Our aim was to locate the strain along [100] under uniaxial stress at which Ta8CN7 (Pm) has a uniaxial stress of 4.2 GPa, allowing a deviation of 0.6 GPa, and we did this through a series of PET-MAD-S 1.6 calculations in UPET 0.3.1. Only the settings -3, -1.5, +1.5 and +3 % were available for runs, and no values between them have been computed.

A first run at -3 % yielded -5.9 GPa. The value obtained so far was too low, and since more stretching needs more tensile stress, the search moved to +1.5 %, which gave 4.0 GPa. That is close enough to the target of 4.2 GPa, and no further runs were needed.